A band gap of 0.549 eV, within 0.060 eV, is to be found among 13 crystals of space group R3m. Calculations with vdW-DF-cx in VASP are carried out for one candidate at a time. The structures used here had previously been relaxed with PBEsol.

The candidates are listed below together with their mean atomic mass, which is already known.

<table>
<tr><th>candidate</th><th>mean atomic mass (u)</th></tr>
<tr><td>ZnSiN2</td><td>30.37</td></tr>
<tr><td>ZnPbSe2</td><td>107.63</td></tr>
<tr><td>Si4GeC5</td><td>24.50</td></tr>
<tr><td>Al3GaSbAs3</td><td>62.15</td></tr>
<tr><td>Si4SnC5</td><td>29.11</td></tr>
<tr><td>GaAlAs2</td><td>61.64</td></tr>
<tr><td>Mg2Zn3O5</td><td>32.47</td></tr>
<tr><td>GaAlN2</td><td>31.18</td></tr>
<tr><td>GaAuTeSe</td><td>118.32</td></tr>
<tr><td>CdZnS2</td><td>60.48</td></tr>
<tr><td>InCuTeS</td><td>84.51</td></tr>
<tr><td>Si2GeC</td><td>35.20</td></tr>
<tr><td>Zr2HfTi2N5</td><td>52.67</td></tr>
</table>

The selection makes use of the observation, from earlier results for crystals of space group R3m, that a higher mean atomic mass is mostly accompanied by a smaller band gap. For the first candidate, GaAlN2, the calculation gives 2.712 eV. This result is too high, so a crystal with a higher mean atomic mass is taken next: GaAuTeSe, with a mean atomic mass of 118.32 u. It gives 0.000 eV. A linear estimate from the last two results puts the target at a mean atomic mass of about 100.68 u. The closest remaining candidate is ZnPbSe2 (107.63 u), for which 0.524 eV is obtained. This crystal is therefore the one that was sought, and the search ends.